Which of 15 crystals that contain niobium has a density of 18.2 g/cm³, to within 0.5 g/cm³? Candidates are calculated one after another with optB88-vdW in VASP.

The table below gives the known mean atomic mass for every candidate.

```
candidate,structure,mean atomic mass (u)
NaLiNb2O6,R3,31.2
Nb4CoP,P4/mcc,76.9
NbSi2C3,P3m1,30.9
TiNbN2,P-6m2,42.2
NbRh,P4/mmm,97.9
NbIr3,Cu3Au type,167.4
NbMo,CsCl type,94.4
NbVN2,P-6m2,43.0
Nb3B2C,Amm2,52.1
Nb3In,P4/mmm,98.4
TaNbRu2,P4/mmm,119.0
NbGe2,I4/mmm,79.4
TaNbC2,R-3m,74.5
ZrNb3N4,P-6m2,53.2
TaNbW2,Heusler,160.4
```

For crystals that contain niobium, previous results show a tendency for the density to be higher where the mean atomic mass is higher. This is used to guide the search. The first candidate is Nb3In, whose density comes out as 8.6 g/cm³. Too low. The search turns to NbIr3, whose mean atomic mass of 167.4 u is higher, and finds 18.2 g/cm³. The deviation from the target is within the tolerance, which identifies this crystal as the one sought.